This section looks for the pressure that gives GeO2 (rutile) a lattice parameter a of 4.388 Å, within 0.004 Å. All runs use PET-MAD-S 1.6 in UPET 0.3.1. Calculations are available only at 0, 3, 6, 9 and 12 GPa.

At 0 GPa, the first run gives 4.412 Å. A result that is too high calls for a change of setting. The change is chosen because pressure usually shortens the lattice parameters. 3 GPa is taken next. It yields 4.389 Å. This is within the tolerance. The search ends here.